We look for the strain along [010] under uniaxial stress at which the volume per atom of LaHfNO2 (I2_12_12_1) equals 13.91 Å³, allowing a tolerance of 0.01 Å³. The answer comes from calculations with r2SCAN in the unnamed code. For this question, results exist at -2, -1, 0, +1 and +2 % only.

The search starts at +2 %, and the value there is 14.03 Å³.

Because stretching a crystal usually gives it more volume, a result that is too high tells us which side to search on. The next run uses +1 % and gives 13.97 Å³.

Drawing a straight line through the last two points gives about 0.0 % for the target. The nearest setting we can use is 0 %. It gives 13.91 Å³.

The value is within the tolerance, which completes the search after three runs.